## Candidates for a given shear modulus among crystals of space group P-6m2

The question addressed is which of 15 crystals of space group P-6m2 has a shear modulus of 63 GPa, within 2 GPa. The shear modulus is calculated one candidate at a time with MACE-MPA-0+D3(BJ) in MACE 0.3.16. The formation energy of each candidate, as known from earlier calculations, is listed in the following table.

| candidate | formation energy (eV/atom) |
|---|---|
| Y5GaN6 | -1.4586 |
| B2PN | 0.0564 |
| Lu2YGaO6 | -3.3357 |
| InSe | -0.5046 |
| AlGaB2N4 | -0.2146 |
| Lu2GaBiO6 | -2.7046 |
| Lu2GaInO6 | -2.9150 |
| Sc2CdSnO6 | -2.3958 |
| Ga2InCuO4 | -1.5509 |
| GaInSeS | -0.5649 |
| Y2ScAlO6 | -3.6006 |
| Ga2TeSe | -0.4497 |
| AlGaIn2O6 | -2.2283 |
| AlInAg2O4 | -1.5899 |
| Sc5GaN6 | -1.6944 |

In choosing candidates, use is made of earlier results for crystals of space group P-6m2, in which a lower shear modulus was mostly found where the formation energy was higher.

A first calculation was made for Y5GaN6, giving 50 GPa.

To bring the result up, a candidate with a lower formation energy is needed. The next calculation is for AlGaIn2O6, with a formation energy of -2.2283 eV/atom, and gives 79 GPa.

Drawing a straight line through the last two results gives a formation energy of about -1.8036 eV/atom for the target. Among those left, Sc5GaN6 (-1.6944 eV/atom) is nearest, and it yielded 76 GPa.

Since the result was too high, Ga2InCuO4 was chosen next for its higher formation energy of -1.5509 eV/atom. A value of 62 GPa was obtained.

This crystal is therefore taken to be the one sought, and the search is concluded after four runs.